We look for the pressure that brings the band gap of Rb2SnCl6 (Fm-3m) to 3.747 eV, with a tolerance of 0.008 eV. The calculations use HSE06@PBE as implemented in GPAW. The structures used here come from a prior relaxation with r2SCAN. We can run calculations at 0, 0.5, 1, 1.5 and 2 GPa, and at no other settings.

The search begins at 0.5 GPa, with a result of 3.823 eV. The value is above the target. One run alone cannot tell us the direction, so we try 0 GPa next and obtain 3.872 eV. A linear estimate from the last two results puts the target near 1.28 GPa. We therefore run at 1.5 GPa, the closest available setting, and obtain 3.745 eV. This meets the tolerance, and the search ends here, having taken three runs in total.